The goal is to find, among 10 films that contain aluminium, a crystal with a surface energy of 1.05 J/m². A deviation of 0.03 J/m² is accepted. The surface energy of each candidate is computed separately with PET-OMAD-S+D3(BJ) in UPET.

Earlier calculations provide one mean nearest-neighbour distance per candidate. The table lists these values.

```json
[
  {"candidate": "Al2Ga4Sb3As3(010)", "crystal structure": "Cm", "film": "12.5 Å", "mean nearest-neighbour distance (Å)": 2.486},
  {"candidate": "AlGa2P3(11-20)", "crystal structure": "P3m1", "film": "7.8 Å", "mean nearest-neighbour distance (Å)": 2.318},
  {"candidate": "Al3Ga2As3P2(11-20)", "crystal structure": "R3m", "film": "7.9 Å", "mean nearest-neighbour distance (Å)": 2.375},
  {"candidate": "AlInO3(10-10)", "crystal structure": "P6_3/mmc", "film": "11.3 Å", "mean nearest-neighbour distance (Å)": 1.907},
  {"candidate": "Al6SbAs3P2(10-10)", "crystal structure": "P31m", "film": "12.0 Å", "mean nearest-neighbour distance (Å)": 2.387},
  {"candidate": "Al2Ga3P5(11-20)", "crystal structure": "R3m", "film": "7.7 Å", "mean nearest-neighbour distance (Å)": 2.320},
  {"candidate": "Al2GaInN4(010)", "crystal structure": "Cm", "film": "6.5 Å", "mean nearest-neighbour distance (Å)": 1.873},
  {"candidate": "AlGaPN(11-20)", "crystal structure": "P3m1", "film": "3.5 Å", "mean nearest-neighbour distance (Å)": 1.923},
  {"candidate": "Al3As2P(11-20)", "crystal structure": "P3m1", "film": "9.9 Å", "mean nearest-neighbour distance (Å)": 2.377},
  {"candidate": "Al4GaSb5(100)", "crystal structure": "Imm2", "film": "8.7 Å", "mean nearest-neighbour distance (Å)": 2.637}
]
```

Within films that contain aluminium, the mean nearest-neighbour distances and surface energies from earlier results mostly move in opposite directions. A larger mean nearest-neighbour distance thus points to a lower surface energy. This guides which candidate is tried next. The calculation for Al4GaSb5(100) comes first. It yields 0.83 J/m². The target is higher than this result. A candidate with a smaller mean nearest-neighbour distance is therefore chosen. Al2Ga4Sb3As3(010), at 2.486 Å, gives 0.82 J/m². Al2Ga4Sb3As3(010) does not follow the rule of thumb. Its result lies further from the target, so other factors besides mean nearest-neighbour distance matter. Since the result is too low, the next candidate should have a smaller mean nearest-neighbour distance. We choose Al2Ga3P5(11-20), with 2.320 Å, and obtain 1.22 J/m². A straight line through the last two results puts the target at a mean nearest-neighbour distance of about 2.391 Å. Of the crystals left, Al6SbAs3P2(10-10) comes nearest with 2.387 Å, and it gives 1.07 J/m². This crystal fulfils the target of 1.05 J/m². The search is complete.